# Finding the biaxial strain in the (001) plane that gives AgO (P4_2/mmc) a chosen volume per atom

Our target is a volume per atom of 14.61 Å³ for AgO (P4_2/mmc), with a tolerance of 0.02 Å³. The setting we vary is the biaxial strain in the (001) plane, and each run uses r2SCAN in VASP 6.6.1. The workflow can run calculations only at -0.75, 0, +0.75 and +1.5 %.

The search begins with a run at 0 %, which gives 14.52 Å³. The current value is too low. Since stretching a crystal usually gives it more volume, the next setting has to lie on the side that corrects this, which is +1.5 %. It gives 14.73 Å³. Drawing a straight line through the last two results, we expect the target near +0.64 %. We run the closest available setting, +0.75 %, and get 14.62 Å³. That is close enough to 14.61 Å³ to fall within the tolerance, and the search stops after three runs.